**Determination of the share of P replaced by As yielding a specified mean nearest-neighbour distance for In4SbP3 (P-43m)**

A mean nearest-neighbour distance of 2.67 Å, within 0.01 Å, was sought for In4SbP3 (P-43m) by varying the share of P replaced by As. All runs were performed with PBEsol in VASP. Results can be obtained at 0, 33.3, 66.7 and 100 %, and at no other settings.

A first run was made at 33.3 % and gave 2.61 Å. As the value was too low and the direction of change was not yet known, a second run was made at 0 %. It gave 2.60 Å. The direction proved wrong, and a run on the opposite side at 66.7 % gave 2.63 Å. The last step went in the right direction but not far enough, so the next run was made further on, at 100 %. It gave 2.67 Å. The value agrees with the target of 2.67 Å within the tolerance, and the search was therefore stopped after four runs.

The table below gives every run in the sequence in which it was carried out.

| share replaced (%) | mean nearest-neighbour distance (Å) |
|---|---|
| 33.3 | 2.61 |
| 0 | 2.60 |
| 66.7 | 2.63 |
| 100 | 2.67 |